The target was a formation energy of -1.0725 eV/atom, with a tolerance of 0.0400 eV/atom, and the candidates were 13 crystals of space group Pmm2 that contain nitrogen. Each run used PBE in VASP and covered a single candidate. Earlier calculations had given the volume per atom for every candidate. These values are collected in the following table.

```
candidate   volume per atom (Å³)
YInSb2N4                  14.992
GaIn5N6                   15.326
TiMoN2                     9.891
AlIn5N6                   15.062
Al2GaInN4                 11.755
Al3Ga3Sb5N                26.447
AlGaBiN                   20.148
Ga2B2AsN3                 12.486
Ta8C3N5                   11.024
TiWCN                     10.365
ZrHf2NbN4                 11.576
In4SbP2N                  25.621
Ga4AsN3                   14.171
```

The choice was guided by earlier results for crystals of space group Pmm2 that contain nitrogen: among them, a larger volume per atom mostly came with a higher formation energy.

The first candidate was GaIn5N6, whose formation energy came out as 0.0305 eV/atom. Since the last result was too high, a candidate with a smaller volume per atom was taken. For TiMoN2 (9.891 Å³), -1.0789 eV/atom was obtained. This crystal fell within the tolerance, so the search was complete after two runs.